Which of 11 crystals that contain oxygen has a density of 6.974 g/cm³, within 0.200 g/cm³? We calculate the density for one candidate at a time with SevenNet-0 in SevenNet.

We already have the mean atomic mass for all candidates. The table lists it.

| candidate | structure | mean atomic mass (u) |
|---|---|---|
| SiGe3O8 | Immm | 31.16 |
| Mg4SiSnO8 | C2/m | 26.57 |
| Ba4Zr2SnPbO12 | I4/mmm | 62.48 |
| LiAlSiGeO6 | C2 | 23.06 |
| Cd2SnO4 | Pbam | 58.22 |
| NbO | Pm-3m | 54.45 |
| RuPbO3 | cubic perovskite | 71.25 |
| TaAuO4 | P2/c | 73.65 |
| NbPb2O4 | I4/mmm | 81.61 |
| BeO | zinc blende | 12.51 |
| InGaZnO4 | Imma | 44.85 |

A guide for crystals that contain oxygen: when the mean atomic mass is higher, the density is mostly higher. Earlier results show this. Starting with InGaZnO4, we obtain 6.174 g/cm³. Since the value is too low, the next candidate has a higher mean atomic mass. That is NbO, with 54.45 u. Its result is 6.999 g/cm³. That matches the target of 6.974 g/cm³. The search ends here.